This section finds, by MACE-MPA-0 calculations in MACE 0.3.16, the strain along [110] under uniaxial stress at which the volume per atom of NiSi2 (fluorite) comes within 0.004 Å³ of 13.389 Å³. Calculations are available only at -2.25, -1.5, -0.75 and 0 %.

Starting at 0 %, the value obtained is 13.468 Å³. It is known that stretching a crystal usually gives it more volume. As the value so far is too high, the search continued with -1.5 %. The result was 13.413 Å³.

The straight line through the previous two results meets the target at roughly -2.15 %, so the next run is at -2.25 %, the closest setting available. It gives 13.388 Å³. This meets the target within the tolerance. No further runs were made.